Looking for the pressure that gives ZrHfSi2O8 (I-4m2) the wanted density

Looking for the pressure that puts the density of ZrHfSi2O8 (I-4m2) at 6.022 g/cm³ to within 0.020 g/cm³, using PET-MAD-S 1.6 calculations in UPET 0.3.1. The available settings are limited to 0, 5, 10, 15 and 20 GPa, and the answer must be sought among these.

Run 1 at 20 GPa gives 6.230 g/cm³. The value so far is too high. Since pressure raises the density, the next run uses 15 GPa, which gives 6.129 g/cm³. Drawing a straight line through the last two points puts the target near 9.7 GPa. So next is 10 GPa: 6.021 g/cm³. This falls within the tolerance of the target, and the search ends after three runs.